Which of the single layers has the ionisation energy we are after?

Using SCAN in VASP, we look for a crystal with an ionisation energy of 4.44 eV, within 0.10 eV, among 10 single layers. The candidates are calculated one by one. The crystal structures had been relaxed with PBE before these calculations.

Earlier calculations give the band gap of each candidate, listed in the table below.

```
candidate  band gap (eV)
PbS                1.541
BiBr3              3.227
PtSnSe4            1.145
CdO                0.233
Bi2TeSe2           1.227
PtSnS4             1.573
BiSbTe3            0.783
Sb2TeSe2           0.867
BiCl3              3.608
BiI3               2.768
```

For single layers, a larger band gap mostly goes with a higher ionisation energy, according to earlier results. This helps us decide which candidate to try.

Starting with PtSnS4, we get an ionisation energy of 6.45 eV. The result is above the target. We therefore pick a crystal with a smaller band gap, CdO (0.233 eV), and get 4.42 eV. That meets the target of 4.44 eV within the tolerance, so this is the crystal we wanted.